The density of ZnPbSeS (P3m1) was to be brought to 5.7 g/cm³, within 0.1 g/cm³, by choosing the pressure. Each run used WC in SIESTA. Runs were possible only at 0, 2, 4 and 6 GPa.

The first run, at 2 GPa, gave 5.9 g/cm³.

It is known that pressure raises the density. Because the current value was too high, 0 GPa was chosen next. It gave 5.7 g/cm³. This was close enough to 5.7 g/cm³ to end the search. In total it took two runs.